**Search over pressure for a target elastic constant C13 in PtS (P4_2/mmc)**

For PtS (P4_2/mmc), we vary the pressure until the elastic constant C13 matches 194.7 GPa within 3.0 GPa. All runs use PBEsol in VASP 6.6.1. The available settings are limited to 0, 2.5, 5, 7.5 and 10 GPa.

We start at 0 GPa and obtain 139.4 GPa. The result at the extreme setting lies below the target, which leaves settings on a single side. Of these, 2.5 GPa is the next to run, and it returns 153.8 GPa. A linear estimate from the last two runs places the target near 9.6 GPa. We run the closest available setting, 10 GPa, and obtain 195.3 GPa. With 195.3 GPa at 10 GPa, the target of 194.7 GPa is met.